Let us find the strain along [010] under uniaxial stress at which CaTi2O4 (Cmcm) reaches a transverse strain of 0.501 %, to within 0.050 %. We try settings one at a time, calculating each with Quantum ESPRESSO 7.5 at the PBE level. Keep in mind that results can be obtained for -1.6, -0.8, +0.8 and +1.6 % only, so those are the settings we can check.

At +1.6 %, the first calculation gives -0.482 %. With the result too low, we use a piece of physics: a crystal that is stretched in one direction usually shrinks across it. That puts the next setting at -0.8 %, and the calculation gives 0.249 %. From the last two results, a straight line suggests about -1.63 %. So we try -1.6 %, the nearest available setting. The result is 0.508 %. This meets the target of 0.501 % within the tolerance, which took three runs in all.